**Finding the pressure at which Ti3NbSi2Ge2 (Pmmm) reaches a target lattice parameter a**

Target: a lattice parameter a of 3.530 Å for Ti3NbSi2Ge2 (Pmmm), with a tolerance of 0.005 Å. We vary the pressure and calculate each case with PBEsol in CP2K 2026.2. Any run has to use one of 0, 4, 8 and 16 GPa. Settings in between are not available.

Starting from 0 GPa, we obtain 3.634 Å. The value so far is too high. Since pressure usually shortens the lattice parameters, the next setting to try is 4 GPa, and it gives 3.606 Å. Fit a straight line to the last two results and the target lands at roughly 14.9 GPa. At 16 GPa, the nearest setting, we get 3.532 Å. This is close enough to 3.530 Å, within the tolerance. The search ends after three runs.